SevenNet-0 calculations in SevenNet are run on 13 crystals of 5 elements, one at a time, until one shows a Young's modulus of 184.11 GPa within 7.00 GPa.

Known formation energies from earlier calculations, one per candidate:

| candidate | structure | formation energy (eV/atom) |
|---|---|---|
| Sc2GaSbTe5Se | Pm | -0.7776 |
| Y2Sc2AlInN6 | C2 | -1.3185 |
| NaLiMgC2O6 | R3 | -1.9576 |
| YTaSiGeO8 | I-4m2 | -2.6531 |
| Ga3In3Sb3As2P | Pm | -0.1803 |
| Al3In3SbAs4P | Cm | -0.3321 |
| BaSrTiNbO6 | F-43m | -2.9801 |
| ScAlGa4In2O12 | P1 | -2.1603 |
| MgAlGa3CdO8 | R3m | -2.1075 |
| Mg3CdSiSnO8 | R3m | -2.2189 |
| RbCaCO3F | P-6m2 | -2.4537 |
| ZnAg2GeSe2S2 | Fmm2 | -0.3466 |
| Co2Cu2AgAuSn2 | Pmmm | 0.1184 |

Among crystals of 5 elements, a higher formation energy has mostly gone with a lower Young's modulus in earlier results, and the search uses this. We begin with ZnAg2GeSe2S2. Its Young's modulus comes out as 36.28 GPa. Since the value falls short of the target, we pick RbCaCO3F, with a lower formation energy of -2.4537 eV/atom. Its result is 59.66 GPa. The last result is below the target, so BaSrTiNbO6 follows, whose formation energy of -2.9801 eV/atom is lower. It yields 205.49 GPa. A straight line through the last two results puts the target at a formation energy of about -2.9029 eV/atom. Of the remaining candidates, YTaSiGeO8 comes nearest (-2.6531 eV/atom) and gives 181.68 GPa. With this result, the crystal fits the target of 184.11 GPa, and no further candidates are needed. The search took four runs.